### Search for the biaxial strain in the (010) plane at which TiWO5 (Amm2) reaches a set density

At which biaxial strain in the (010) plane does the density of TiWO5 (Amm2) come to 5.795 g/cm³, within 0.010 g/cm³? I settle this with PBEsol calculations in VASP 6.6.1. I can run the calculations only at the following settings: -3, -2, -1 and 0 %.

Run 1 is at 0 %. It gives 5.715 g/cm³. The result so far is too low. Since stretching a crystal usually lowers its density, I move to −2 %, which gives 5.888 g/cm³. A straight line through the last two runs reaches the target at about −0.9 %. The nearest available setting is −1 %, which gives 5.800 g/cm³. With 5.800 g/cm³ at −1 %, the target of 5.795 g/cm³ is met. I needed three runs.